From a pool of 12 crystals that contain hafnium, one candidate at a time is calculated with SevenNet-l3i5+D3(BJ) in SevenNet 0.13.0, with the goal of finding a maximum zone-centre phonon frequency without LO shift of 330 cm⁻¹ to within 20 cm⁻¹.

The table below gives the mean nearest-neighbour distance of each candidate, taken from previous calculations.

```
candidate,mean nearest-neighbour distance (Å)
BaHfGe2O7 (Imma),1.99
SrHf2PbO6 (Fm-3m),2.23
HfSi2GeO8 (I-4m2),1.70
HfGe5N8 (I-4),1.86
ZrHfSe3S (Pm),2.61
HfSeS (P2_1/m),2.57
Sr2HfTiO6 (I4/m),2.11
HfGeO4 (P-4m2),1.95
ZrHfGe2O8 (I-4),1.85
Mg2HfTiO6 (Pmm2),1.93
Ca2ZrHfO6 (P4/mmm),2.22
ZrHf3O8 (C222),2.06
```

In the case of crystals that contain hafnium, earlier work shows that a larger mean nearest-neighbour distance is largely associated with a lower maximum zone-centre phonon frequency without LO shift, and the search is steered accordingly.

For the first candidate, Ca2ZrHfO6, the calculated maximum zone-centre phonon frequency without LO shift is 812 cm⁻¹.

With the value too high, a larger mean nearest-neighbour distance is sought, and ZrHfSe3S (2.61 Å) is selected. It returns 318 cm⁻¹.

Agreement with 330 cm⁻¹ is achieved within the tolerance, identifying this crystal as the one sought.